**Which of the crystals of space group P3m1 that contain phosphorus had the Grüneisen parameter we wanted**

Among 12 crystals of space group P3m1 that contain phosphorus, we looked for a crystal whose Grüneisen parameter came to 0.519, to within 0.020, running PBEsol in Quantum ESPRESSO for one candidate at a time.

The table below gave the bulk modulus for every candidate, taken from earlier calculations.

| candidate | bulk modulus (GPa) |
|---|---|
| GaAlP2 | 86.51 |
| In2AsP | 60.63 |
| Ga3P2N | 98.85 |
| AlBP2 | 108.40 |
| Al2SbP | 65.68 |
| Al2PN | 116.77 |
| B2PN | 223.03 |
| Al2AsP | 79.16 |
| AlInP2 | 75.77 |
| InBPN | 136.73 |
| GaBPN | 167.66 |
| Al3P2N | 102.48 |

Among crystals of space group P3m1 that contain phosphorus, earlier results showed a higher bulk modulus mostly going with a larger Grüneisen parameter, and that guided which candidate we picked.

The search began with AlInP2, at 0.482. Since the result was below the target, we moved to a higher bulk modulus and took GaAlP2 (86.51 GPa), which gave 0.533. That matched the target of 0.519, and the search ended after two runs.